### Density of BeRh (CsCl type) as a function of share of Be replaced by Al

The goal is a density of 8.21 g/cm³ for BeRh (CsCl type), within 0.03 g/cm³. The setting varied is the share of Be replaced by Al. Calculations use PBEsol in VASP. The available settings are limited to 0, 33.3, 66.7 and 100 %.

Run one uses 33.3 %. It yields 8.58 g/cm³. The value is too high. One run is not enough to know which way to go. A second run at 66.7 % provides this. It gives 8.37 g/cm³. A linear estimate from the last two runs puts the target near 92 %. The closest setting that can be used is 100 %. It gives 8.21 g/cm³. The target of 8.21 g/cm³ is met at 100 %, with 8.21 g/cm³.

The table below lists all runs described above, in the order in which they were made.

\begin{tabular}{lr}
\hline
share replaced (\%) & density (g/cm³) \\
\hline
33.3 & 8.58 \\
66.7 & 8.37 \\
100 & 8.21 \\
\hline
\end{tabular}